The task is to find, among 13 crystals that contain indium, a crystal with a band gap of 0.64 eV, within 0.08 eV. Each candidate is calculated in turn with PW91 in PySCF 2.15.1. The crystal structures were relaxed beforehand with PBEsol.

The candidates and their mean atomic mass, which is known in advance, are as follows.

\begin{tabular}{lr}
\hline
candidate & mean atomic mass (u) \\
\hline
In6SbAs2P3 (P-4m2) & 87.79 \\
AlIn3P4 (P-43m) & 61.92 \\
Al2GaInN4 (P-42m) & 36.82 \\
InBiS3 (R3c) & 84.00 \\
Al3InP4 (P-43m) & 39.96 \\
EuIn2Si2 (P4mm) & 87.55 \\
MnInO3 (P6\_3/mmc) & 43.55 \\
AlInO3 (P6\_3/mmc) & 37.96 \\
GaInP2 (P3m1) & 61.62 \\
In3SbAs2 (P3m1) & 102.68 \\
Al2In2SbAs3 (Pmm2) & 78.77 \\
InP (zinc blende) & 72.90 \\
In2Au (antifluorite) & 142.20 \\
\hline
\end{tabular}

In earlier results for crystals that contain indium, mean atomic mass and band gap mostly move in opposite directions: a higher mean atomic mass tends to mean a smaller band gap.

The first candidate is In3SbAs2, with a band gap of 0.00 eV.

The value falls short, so we look for a lower mean atomic mass. Al2In2SbAs3 has 78.77 u and gives 0.48 eV.

Drawing a straight line through the two latest results suggests a mean atomic mass of about 70.80 u. The closest remaining candidate is InP (72.90 u), which gives 0.60 eV.

That matches the target of 0.64 eV, so this is the crystal we were looking for, found after three runs.